The question was at which pressure the band gap of Cs3LuBr6 (Fm-3m) reaches 4.909 eV, within 0.009 eV. We answered it with r2SCAN calculations in GPAW 26.7.0. Calculations could be set up at 0, 0.5, 1 and 1.5 GPa and at no other settings.

We started at 0 GPa, which gave 4.769 eV. After the first run at the end of the range gave too low a value, the only settings left were on one side of it. We ran 0.5 GPa next. The result was 4.840 eV.

A straight line through the last two runs reached the target at about 0.99 GPa. The nearest available setting was 1 GPa, which gave 4.903 eV. That result met the target of 4.909 eV, and no further runs were made.

All runs described above are listed below in the order in which they were made.

| pressure (GPa) | band gap (eV) |
|---|---|
| 0 | 4.769 |
| 0.5 | 4.840 |
| 1 | 4.903 |